## Matching a target band gap within a set of crystals of space group C2/m

The aim of this numerical experiment is to find, among 10 crystals of space group C2/m, one whose band gap is 0.47 eV within 0.08 eV. The band gap is calculated with LDA in CP2K 2026.2, one candidate at a time. The crystal structures were taken from an earlier relaxation with rev-vdW-DF2.

Already available for every candidate is the mean atomic mass, listed in the following table.

| candidate | mean atomic mass (u) |
|---|---|
| ScMnSe3 | 67 |
| MnH2O2 | 18 |
| Cd2TeSe | 108 |
| AlB2N3 | 15 |
| V2NiO6 | 29 |
| CrPS4 | 35 |
| Zn2TeSe | 84 |
| MgGeO2 | 32 |
| Hg2TeSe | 152 |
| MnSbSe3 | 83 |

In earlier results for crystals of space group C2/m, those with a higher mean atomic mass have mostly shown a smaller band gap, and the selection of candidates relies on this.

1. The calculation for Hg2TeSe, the first candidate, yields 0.00 eV.
2. To raise the value toward the target, a crystal with a lower mean atomic mass is chosen next: Cd2TeSe, at 108 u, which gives 0.00 eV.
3. The result is below the target, so we continue with Zn2TeSe, a candidate with a lower mean atomic mass (84 u), and obtain 0.00 eV.
4. This is too low, so the next candidate should have a lower mean atomic mass. We choose ScMnSe3, whose mean atomic mass is 67 u, and obtain 0.00 eV.
5. Because the last result is too low, we move to CrPS4, whose mean atomic mass of 35 u is lower. The calculation yields 0.43 eV.

The crystal therefore matches the target within the tolerance and is the one the search was looking for.